# Search among crystals that contain tin for a target elastic constant C44

Sought: one of 11 crystals that contain tin with an elastic constant C44 of 18 GPa, within 1 GPa. Candidates are calculated one at a time with MACE-MPA-0 in MACE 0.3.16. Values of the mean nearest-neighbour distance, taken from earlier calculations, are listed for all candidates.

```
candidate           mean nearest-neighbour distance (Å)
Au2PdSn3 (P-3m1)                                   2.80
CdSnSb2 (I-42d)                                    2.86
Sr2SnPbO6 (P4/mmm)                                 2.24
Cs2SnCl6 (Fm-3m)                                   2.77
Co2Cu3AuSn6 (P312)                                 2.60
CaHgSnSe3 (P-6)                                    2.76
CoAu2Sn (Heusler)                                  2.84
HgSnSe2 (R-3m)                                     2.96
ZrHfGeSnO8 (I-4)                                   1.95
Li2ZnSnS4 (I-4)                                    2.39
Ge2Sn (P3m1)                                       2.56
```

Among crystals that contain tin, those with a larger mean nearest-neighbour distance have mostly had a lower elastic constant C44 in earlier results, and the search uses this. The first candidate is Ge2Sn, with an elastic constant C44 of 21 GPa. This is too high, so the next candidate has a larger mean nearest-neighbour distance: Co2Cu3AuSn6, with 2.60 Å. It gives 36 GPa. The result for Co2Cu3AuSn6 moved away from the target, against the rule of thumb, so mean nearest-neighbour distance is not all that counts. Since the result is too high, the next candidate should have a larger mean nearest-neighbour distance. We take HgSnSe2 (2.96 Å) and get 1 GPa. Drawing a straight line through the two most recent results points to a mean nearest-neighbour distance of roughly 2.79 Å. Among the candidates left, Au2PdSn3 lies closest, at 2.80 Å, and its calculation returned 24 GPa. The last two results, joined by a straight line, suggest a mean nearest-neighbour distance of about 2.84 Å. The nearest candidate still available is CoAu2Sn at 2.84 Å. It gives 17 GPa. This meets the target within the tolerance, so the search ends here with this crystal.